Calculations with r2SCAN in VASP 6.6.1 are used to find the pressure at which PbS (rock salt) attains a volume per atom of 26.240 Å³, to within 0.060 Å³. Calculations are available only at the settings 0, 1, 2 and 3 GPa.

Starting at 0 GPa, the calculation returns 26.663 Å³. The value obtained so far is too high. Since pressure lowers the volume per atom, the next run uses 2 GPa, which gives 25.819 Å³. The last two runs, joined by a straight line, point to roughly 1.0 GPa. At 1 GPa, the closest setting that can be used, the result is 26.225 Å³. The target of 26.240 Å³ is thereby met within the tolerance, and the search ends after three runs.